## Volume per atom of ZnCd2SeS2 (Imm2) as a function of strain along [010] under uniaxial stress

Runs with PET-MAD-S 1.6+D3(BJ) in UPET 0.3.1 are used to find the strain along [010] under uniaxial stress at which ZnCd2SeS2 (Imm2) reaches a volume per atom of 23.88 Å³. A deviation of up to 0.02 Å³ is accepted. Runs are possible only at -3.6, -2.4, -1.2 and 0 %.

A run at 0 % comes first. It gives 23.96 Å³. The current value is too high. The next setting follows from physics, because stretching a crystal usually gives it more volume. We choose -2.4 %. It yields 23.77 Å³. A linear estimate from the last two runs points to about -1.0 %. We run at -1.2 %, the closest setting available. The result is 23.87 Å³. The target of 23.88 Å³ is reached at -1.2 %, where the value is 23.87 Å³.